### Selecting one of the crystals of space group I-4m2 by its volume per atom

We search 12 crystals of space group I-4m2 for a volume per atom of 25.874 Å³, within 0.500 Å³. Each candidate is calculated in turn with RPBE in SIESTA 5.4.2.

The candidates and their known mean atomic mass are listed here.

| candidate | mean atomic mass (u) |
|---|---|
| HfTiO4 | 48.39 |
| ScGeSbS4 | 52.51 |
| CdNiPCl | 59.38 |
| GeBiSbS4 | 75.94 |
| CoPtB2 | 68.91 |
| MgNiPCl | 37.36 |
| GeSn3C2 | 75.46 |
| Ga3Sb2P | 80.61 |
| YGeSbS4 | 58.79 |
| ZnNiPCl | 47.62 |
| Ca2CrWO8 | 37.00 |
| CaNiPCl | 41.30 |

For crystals of space group I-4m2, a higher mean atomic mass mostly goes with a larger volume per atom. The choice of candidate follows this.

First candidate: ZnNiPCl. Result: 17.500 Å³. This is too low. A crystal with a higher mean atomic mass is next: CoPtB2, with 68.91 u. It gives 9.577 Å³. CoPtB2 did not follow the expected trend. Its result moved away from the target, so the mean atomic mass does not explain everything. The search continues. To bring the value up, a crystal with a higher mean atomic mass is chosen. This is Ga3Sb2P (80.61 u), which gives 28.092 Å³. Drawing a straight line through the last two results gives a mean atomic mass near 79.21 u. Next is GeBiSbS4, with 75.94 u. It gives 25.687 Å³. That is within the tolerance, so this crystal is the one sought. The search took four runs.